### Determination of the share of In replaced by Al that sets the density of states near the Fermi level of GaIn2Te3 (C2/m)

The aim is to find the share of In replaced by Al at which GaIn2Te3 (C2/m) has a density of states near the Fermi level of 0.40 states/eV per atom, within 0.01 states/eV per atom. The density of states near the Fermi level is calculated with r2SCAN in VASP 6.6.1. The available settings are restricted to 0, 25, 50, 75 and 100 %.

A first calculation at 100 % gives 0.32 states/eV per atom.

Because the starting setting lies at the edge of the range and its result is too low, the remaining settings all lie on one side. Of these, 50 % is run next and yields 0.35 states/eV per atom.

Still short of the target, so the setting is pushed further to 0 %. Result: 0.40 states/eV per atom.

With this result inside the tolerance of the target, the search is complete.